Finding the share of Ta replaced by V that gives TaC (rock salt) the wanted mean nearest-neighbour distance

At what share of Ta replaced by V does the mean nearest-neighbour distance of TaC (rock salt) come to 2.186 Å, within 0.008 Å? This is settled by calculations with the unnamed code using PBEsol. Calculations are available only at 0, 25, 50, 75 and 100 %, so the answer has to be drawn from these settings.

The opening run is made at 0 % and returns 2.220 Å.

A value that is too high at the very end of the range leaves only the settings on one side to be tried, and the search accordingly moved to 25 %, where the result was 2.190 Å. Since this meets the target of 2.186 Å within the tolerance, the search ended here, having required two runs in all.